To find the biaxial strain in the (110) plane at which the volume per atom of BAsO4 (I-4) comes to 11.34 Å³, give or take 0.03 Å³, I did a series of PET-MAD-S 1.6+D3(BJ) runs in UPET 0.3.1. Runs are possible at 0, +1, +2 and +3 % and at no other settings.

At 0 % the result is 11.28 Å³. The result so far is too low. Since stretching a crystal usually gives it more volume, I moved to +2 %, which gives 11.59 Å³. The runs at 0 % and +2 % bracket the target. At +1 %, which lies between them, the result is 11.43 Å³. No available setting hits the target. The results for 0 % and +1 % bracket 11.34 Å³, yet both miss the tolerance. I note 0 % as the closest, at 11.28 Å³, and a linear interpolation puts the target at roughly +0.4 %.